We look for the strain along [001] under uniaxial stress that brings the density of Sc2GaIn3N6 (P4mm) to 6.693 g/cm³, with a tolerance of 0.006 g/cm³. Each run uses PBE in VASP. Only the settings -2.4, -1.2, 0, +1.2 and +2.4 % are available for runs.

The search begins at 0 %, which gives 6.724 g/cm³. The current value is too high. From physics we know that stretching a crystal usually lowers its density, so +2.4 % is the sensible next choice. It yields 6.652 g/cm³. A straight line through the last two runs reaches the target at about +1.0 %. The nearest available setting is +1.2 %, which gives 6.690 g/cm³. That meets the target within the tolerance. The search ends here, after three runs.